The runs below search for the number of layers that gives SnSeS (P3m1) a band gap of 1.593 eV, allowing 0.020 eV either way. They were done with HSE06@PBE in GPAW. Structural relaxation was done beforehand with PBE+D3(BJ), and the values here were calculated on those structures. Calculations exist at 1, 2, 3 and 4 layers. Settings in between were not run.

A first run is made at 3 layers. It gives 1.332 eV.
The value is below the target, and a single run does not show the direction to take. A second run at 2 layers gives 1.413 eV.
The direction was right, but the step was too short. The next run, at 1 layer, gives 1.593 eV.
Since this falls within the tolerance, the search is complete.

All runs from this section appear in the table that follows, listed in the order they were made.

```
layers  band gap (eV)
3               1.332
2               1.413
1               1.593
```